In this example we want to find the pressure at which the band gap of S (R-3) comes to 2.35 eV, within 0.04 eV. We answer this with calculations using AK13 in VASP. It is important to know that the atomic positions and cell shapes came from an earlier relaxation with HSE06+D3. Only 0, 2, 4 and 8 GPa are available as settings for the runs, and any answer must be chosen from among them.

To get started, we calculate at 0 GPa and obtain 3.20 eV.

Since the first run sat at the edge of the available settings and its value was too high, all remaining candidates lie on one side. Of these, 2 GPa comes next, and it gives 2.86 eV.

From a linear estimate based on the latest two runs, the target should be reached at about 5.0 GPa. We choose 4 GPa as the nearest setting and obtain 2.64 eV.

The last two runs define a straight line that crosses the target at around 6.6 GPa. At 8 GPa, the closest setting to that, the result is 2.35 eV.

This is close enough to 2.35 eV to count as a match, so no further runs are needed. In total we made four runs.

The following table sums up each run discussed so far, starting with the earliest.

```
pressure (GPa)	band gap (eV)
0	3.20
2	2.86
4	2.64
8	2.35
```